Which of 16 crystals of space group P-3m1 comes to a volume per atom of 26.79 Å³, give or take 0.50 Å³? To find out, vdW-DF-cx calculations in SIESTA are run for one candidate at a time. What is known beforehand is the mean atomic mass of each candidate, as given below.

| candidate | mean atomic mass (u) |
|---|---|
| Lu2SeO2 | 92 |
| RbK2Cr2AgO8 | 36 |
| K3Cr2AgO8 | 33 |
| Bi2Se | 166 |
| Cu2Rh | 77 |
| AuSn2Sb | 139 |
| K2SnF6 | 35 |
| SnSeS | 77 |
| In2Co3 | 81 |
| AgAuSn2 | 136 |
| WMoS4 | 68 |
| CdAuSn2 | 137 |
| MoTeSe | 101 |
| Ba3Sc2HfO9 | 55 |
| K2PdC2 | 42 |
| RuMo | 99 |

Within crystals of space group P-3m1, previous results suggest that a higher mean atomic mass usually comes with a larger volume per atom, so the mean atomic mass serves as a guide.

1. Starting with WMoS4, the calculation gives 17.71 Å³.
2. To bring the result up, a crystal with a higher mean atomic mass is needed, and AgAuSn2, with a mean atomic mass of 136 u, gives 23.18 Å³.
3. Since the result lies below the target, the next candidate should have a higher mean atomic mass. The crystal AuSn2Sb, with 139 u, gives 26.80 Å³.

This meets the target of 26.79 Å³ within the tolerance, so this crystal is the match, after three runs.